### Finding the biaxial strain in the (0001) plane that gives NaS (P-62m) a chosen band gap

At which biaxial strain in the (0001) plane does the band gap of NaS (P-62m) come to 2.25 eV? The tolerance is 0.01 eV. To answer this, I ran GLLB-SC calculations in GPAW. Before these calculations, all structures were relaxed with PBE. We were limited to runs at -2, -1, 0, +1 and +2 %.

I started at 0 %. This gives 2.17 eV.

The first result is too low. It is not yet clear which way to go. To find out, a run at +2 % follows. It gives 2.25 eV.

This is within the tolerance. The search is complete.